The goal is a density of 6.351 g/cm³ for SrZrTiPbO6 (F-43m), within 0.020 g/cm³. We look for the biaxial strain in the (001) plane that gives it. The runs use PBE in Quantum ESPRESSO. Nothing between the listed points is computed. The available settings are 0, +1.2, +2.4 and +3.6 %.

We start at 0 %. The result is 6.559 g/cm³. The value came out too high. What we know is that stretching a crystal usually lowers its density. So +1.2 % is the sensible next step. It gives 6.453 g/cm³. A linear estimate from the last two points puts the target near +2.4 %. We run at +2.4 %, the closest available setting. That gives 6.346 g/cm³. That is close enough to the target. The search took three runs.

Every run described above is in the next table. The rows follow the order of the runs.

| strain (%) | density (g/cm³) |
|---|---|
| 0 | 6.559 |
| 1.2 | 6.453 |
| 2.4 | 6.346 |